Matching a set density within crystals that contain lanthanum

One candidate at a time, the density of 9 crystals that contain lanthanum is calculated with rev-vdW-DF2 in VASP 6.6.1 until one comes to 7.430 g/cm³, within 0.100 g/cm³. Known values of mean atomic mass for the candidates:

```
candidate,structure,mean atomic mass (u)
LaNbPb2O6,Pmm2,74.2
LaScO3,P-6m2,46.4
LaCl,R-3m,87.2
La4SnPb3O4,I4mm,113.3
LaZn,CsCl type,102.1
LaTiAl4,P6/mmm,49.1
LaAl,CsCl type,82.9
LaB6,Pm-3m,29.1
La2AlCoO6,P4/mmm,46.0
```

For crystals that contain lanthanum, previous results link a higher mean atomic mass to a higher density in most cases, which informs the next choice.

1. The search starts with LaCl, which gives 4.507 g/cm³.
2. This is too low, so the next candidate has a higher mean atomic mass: La4SnPb3O4, with 113.3 u. It gives 7.908 g/cm³.
3. A straight line through the last two results puts the target at a mean atomic mass of about 109.6 u. Of the remaining candidates, LaZn comes nearest, with 102.1 u. It gives 6.536 g/cm³.

The search stops here with no match. For the mean atomic mass, the results so far and the search rule give a range of 102.1 u to 113.3 u, which contains no untried candidate. In total, three runs were made, and the closest was La4SnPb3O4 with 7.908 g/cm³.